We want the strain along [001] under uniaxial stress at which AlGaO3 (Cm) has a uniaxial stress of -2.4 GPa, give or take 0.5 GPa. The runs below use PBEsol in VASP. You can't pick an arbitrary value here. Runs are possible only at -2, -1, +1 and +2 %.

I started at +2 %, which gives 4.7 GPa.

At this point the result is too high. The physics helps here: more stretching needs more tensile stress. So +1 % is the sensible next step, and it returns 2.4 GPa.

Drawing a straight line through the last two points puts the target near -1.1 %. The closest setting I can use is -1 %, and it gives -2.5 GPa.

The result is within the tolerance around the target, which ends the search after three runs.

The table below lists every run from above in the order it was carried out.

| strain (%) | uniaxial stress (GPa) |
|---|---|
| 2 | 4.7 |
| 1 | 2.4 |
| -1 | -2.5 |